For CuAgO (Cmme), we look for the pressure that brings the volume per atom to 13.597 Å³, within 0.100 Å³. Each setting is calculated with PBEsol, using Quantum ESPRESSO. The calculations are limited to 0, 2.5, 5 and 10 GPa, and no other settings are possible.

At 0 GPa the result is 14.574 Å³. Current value: too high. Because pressure lowers the volume per atom, the search moves toward 5 GPa. Result: 12.995 Å³. Drawing a straight line through the last two points puts the target near 3.1 GPa. We run at 2.5 GPa, the closest setting, and get 13.627 Å³. The result falls within the tolerance. No further runs are needed.